Using PBE+D3 in VASP, we search for the biaxial strain in the (0001) plane that gives AlGaAsN (P3m1) a density of 4.67 g/cm³, within a tolerance of 0.01 g/cm³. Only the settings -3, -2, -1 and 0 % can actually be computed here.

At -3 %, the first result is 4.82 g/cm³. So far the result is too high. We know that stretching a crystal usually lowers its density. That points us to -2 %, and this run gives 4.75 g/cm³. The last two runs, joined by a straight line, point to roughly -0.9 %. We take -1 %, the nearest option, which gives 4.67 g/cm³. With 4.67 g/cm³ at -1 %, we have reached the target of 4.67 g/cm³ after three runs.